# Setting the lattice parameter a of SrTiO3 (cubic perovskite) through the pressure

Using r2SCAN in VASP, I looked for the pressure that brings the lattice parameter a of SrTiO3 (cubic perovskite) to 3.903 Å, to within 0.001 Å. Keep in mind that we can run it at 0, 1.5, 3 and 4.5 GPa, and at no other setting.

Starting at 0 GPa, the result was 3.913 Å. The value so far is too high. Since pressure usually shortens the lattice parameters, the next setting belongs on the side that corrects this, so I tried 3 GPa, which gives 3.893 Å. A linear estimate from the last two runs gives about 1.5 GPa. The next run was therefore at 1.5 GPa, the nearest available setting, with a result of 3.903 Å. This result is close enough to 3.903 Å, so no further runs are needed. The search took three runs in total.

For reference, this is the full list of runs, in the same order as they were carried out.

| pressure (GPa) | a (Å) |
|---|---|
| 0 | 3.913 |
| 3 | 3.893 |
| 1.5 | 3.903 |